The following question is considered: at which pressure is a volume per atom of 18.8 Å³ obtained for Si8SnC (R3m), within 0.1 Å³? It is answered by calculations with r2SCAN in VASP. The settings open to calculation are restricted to 0, 3, 6 and 9 GPa.

A first calculation is made at 0 GPa, giving 19.4 Å³. The value obtained so far is too high. Since pressure lowers the volume per atom, the next run is made at 6 GPa, which gives 18.3 Å³. From a straight line through the two most recent results, the target is expected at about 3.3 GPa. At 3 GPa, the closest setting available, 18.8 Å³ is obtained. With this result the target of 18.8 Å³ is reached within the tolerance, and the search is ended.